Target: a band gap of 0.819 eV for SnS2 (CdI2 type), within 0.020 eV. The setting varied is biaxial strain in the (0001) plane, and each run uses PBE+D3 in CP2K. The available settings are limited to -2, -1, 0, +1 and +2 %.

At -1 %, the first result is 1.162 eV. This lies above the target, and one point gives no direction. A second run at 0 % returns 1.056 eV. By a linear estimate the target lies at about +2.2 %. The nearest setting is +2 %, and it returns 0.825 eV. That meets the target of 0.819 eV within the tolerance, and the search stops after three runs.